Calculations with r2SCAN in the unnamed plane-wave code were used to establish at which strain along [110] under uniaxial stress the static permittivity of GeO2 (rutile) comes to 12.39, with a tolerance of 0.07. The runs are restricted to the settings -2, -1, 0, +1 and +2 %.

At 0 %, the first calculation yielded 12.86.

As the result lies above the target and the trend is not yet known, a second point was calculated at −1 %, with the result 12.56.

From a straight line through the last two points, the target is expected at approximately −1.6 %, so the nearest available setting, −2 %, was used next, giving 12.38.

The target of 12.39 is thereby met within the tolerance, and the search was stopped.

For reference, the runs described above are tabulated below in order of execution.

```
strain (%)  static relative permittivity
0                                  12.86
−1                                 12.56
−2                                 12.38
```